**Finding the biaxial strain in its plane that gives TlI (single layer) its target minimum direct gap**

The question for TlI (single layer) is at which biaxial strain in its plane its minimum direct gap reaches 3.325 eV, within 0.006 eV. We are answering it with HSE06@PBE calculations in GPAW. All geometries come from an earlier relaxation with PBE. Runs are only possible at 0, +0.5, +1 and +2 %.

We started at +1 % and got 3.388 eV. Too high so far. To see which way the value moves, we ran a second point at +2 % and got 3.447 eV. From the last two points, a straight line hits the target at roughly −0.07 %. The closest setting on offer is 0 %, with a result of 3.324 eV. With that inside the tolerance, we can stop. The search used three runs altogether.